### WSnO5 (Pm): setting the minimum direct gap with the biaxial strain in the (001) plane

Using HSE06@PBE in GPAW, we look for the biaxial strain in the (001) plane that brings the minimum direct gap of WSnO5 (Pm) to 2.721 eV, with a tolerance of 0.010 eV. Before these calculations, all structures were relaxed with PBEsol. The available settings are limited to -1.5, -0.75, 0, +0.75 and +1.5 %.

We start at 0 % and get 2.696 eV.

Since the value is too low and one run shows no direction, we add a run at -1.5 %. It comes out at 2.856 eV.

The target lies between the results at -1.5 % and 0 %, so we try -0.75 %, which lies between them. It gives 2.763 eV.

No setting reaches the target. The settings -0.75 % and 0 % are neighbours, and the target of 2.721 eV lies between their results, but neither result is within the tolerance. The closer one is 0 %, with 2.696 eV. A straight line between the two results would reach the target at about -0.28 %.